Which pressure gives Ti3Nb2V2N7 (R3m) a lattice parameter c of 51.0347 Å? A deviation of up to 0.0500 Å is accepted. The lattice parameter c is calculated with SevenNet-l3i5 in SevenNet. Only 0, 5, 10 and 20 GPa are open to calculation.

At 0 GPa, the result is 51.5387 Å. Current value: too high. Because pressure usually shortens the lattice parameters, we move to 10 GPa. Result: 51.0344 Å. That is within the tolerance, so no further run is needed. Total: two runs.